This search looks for the biaxial strain in the (100) plane at which TaNbO5 (Pmm2) has a volume per atom of 14.399 Å³, within 0.040 Å³. Each run uses PBE in VASP 6.6.1. Runs are available only at -2, -1, 0, +1 and +2 %.

The first setting is 0 %. It gives 14.220 Å³.

The last result was too low. The next setting was chosen on the side indicated by a known effect. That effect is that stretching a crystal usually gives it more volume. With +2 %, the value is 14.585 Å³.

A straight line through the last two results meets the target near +1.0 %. The run at +1 % gives 14.402 Å³.

The search finished after three runs. The last result is within the tolerance.